## Which biaxial strain in the (100) plane gives K6Si2O7 (P2_1/c) the wanted volume per atom

This entry searches for the biaxial strain in the (100) plane at which K6Si2O7 (P2_1/c) has a volume per atom of 17.47 Å³, within 0.06 Å³. All runs use r2SCAN in VASP 6.6.1. Runs are available only at 0, +1.5, +3 and +4.5 %.

The search starts at 0 %. The result is 16.99 Å³. The value is too low, and stretching a crystal usually gives it more volume. So +1.5 % comes next. It gives 17.29 Å³. A straight line through the two latest runs meets the target at about +2.4 %. At +3 %, the nearest setting, the run gives 17.59 Å³. The search ends without a match. +1.5 % and +3 % are neighbours, and 17.47 Å³ falls between their results. Neither is close enough. Closest: +3 % at 17.59 Å³. Linear interpolation puts the target near +2.4 %.